In this part we want to find which of 16 crystals that contain tin has a maximum zone-centre phonon frequency without LO shift of 268.7 cm⁻¹, within 20.0 cm⁻¹. The maximum zone-centre phonon frequency without LO shift is calculated for one candidate at a time with PET-MAD-S 1.6+D3(BJ) in UPET 0.3.1.

The table below lists the bulk modulus of each candidate, taken from earlier calculations.

| candidate | bulk modulus (GPa) |
|---|---|
| SiSn2PbO8 (Cmmm) | 207.91 |
| ZrSn3Se8 (P-3m1) | 35.69 |
| HfSn3SeS7 (P3m1) | 36.61 |
| ZrSn3Se4S4 (P3m1) | 38.50 |
| GeSnSb4Te8 (Cm) | 31.50 |
| SnPb3I8 (P2/m) | 12.97 |
| CsRbSnF6 (P3m1) | 29.19 |
| TiSn3Se2S6 (Cm) | 47.12 |
| Ge2Sn2Se7S (Cm) | 37.95 |
| ZnSnSe2 (R3m) | 29.94 |
| Sn4SeS7 (P3m1) | 39.57 |
| Mg2SiSnN4 (I-4) | 153.95 |
| GeSnSe3S (P3m1) | 39.40 |
| TiSnS4 (I-4) | 20.30 |
| Sn4Te3SeS4 (P3m1) | 31.32 |
| Sn3N4 (P31c) | 118.59 |

To pick candidates, we used a trend from earlier results for crystals that contain tin. There, a higher bulk modulus mostly comes with a higher maximum zone-centre phonon frequency without LO shift.

1. The first candidate is SnPb3I8, and its maximum zone-centre phonon frequency without LO shift comes out as 126.5 cm⁻¹.
2. The value is below the target, so we picked TiSn3Se2S6, which has a higher bulk modulus (47.12 GPa). Its result is 343.5 cm⁻¹.
3. From a straight line through the last two results, the target lies at a bulk modulus of about 35.35 GPa. The nearest candidate left is ZrSn3Se8, with 35.69 GPa, giving 257.6 cm⁻¹.

Since this is within the tolerance of the target, we can stop here.